Target for this search: a Young's modulus of 34 GPa, within 2 GPa, among 12 crystals that contain mercury. Candidates are calculated in turn with PET-MAD-S 1.6 in UPET. Listed here is volume per atom for the candidates, as found in earlier calculations.

<table>
<tr><th>candidate</th><th>structure</th><th>volume per atom (Å³)</th></tr>
<tr><td>Cd2Hg5Se7</td><td>R3m</td><td>29.53</td></tr>
<tr><td>Mg4HgTe5</td><td>R3m</td><td>34.11</td></tr>
<tr><td>HgPbTe2</td><td>R-3m</td><td>31.70</td></tr>
<tr><td>La3CdHg2</td><td>P-3m1</td><td>29.82</td></tr>
<tr><td>CdHg2S3</td><td>P3m1</td><td>25.88</td></tr>
<tr><td>Zn2CdHgS4</td><td>P3m1</td><td>22.54</td></tr>
<tr><td>Cd2HgSeS2</td><td>Imm2</td><td>26.75</td></tr>
<tr><td>Hg2AsI</td><td>R-3m</td><td>27.73</td></tr>
<tr><td>MgZn3Cd2Hg2Se8</td><td>Cm</td><td>26.29</td></tr>
<tr><td>HgGeTeS</td><td>P4/mmm</td><td>24.67</td></tr>
<tr><td>Ba4CdHgSn2</td><td>R-3m</td><td>37.70</td></tr>
<tr><td>ZnHg2Te2S</td><td>Cm</td><td>29.64</td></tr>
</table>

Guiding the choice is a rule from earlier results for crystals that contain mercury: as volume per atom rises, Young's modulus mostly falls.

The search begins with MgZn3Cd2Hg2Se8, which gives 52 GPa.

Too high. Next is La3CdHg2, whose volume per atom of 29.82 Å³ is larger, with a result of 28 GPa.

Joining the last two results by a straight line gives a volume per atom of about 28.94 Å³. Cd2Hg5Se7, with 29.53 Å³, is nearest among those left and yields 36 GPa.

The search is complete after three runs, since this crystal meets the target.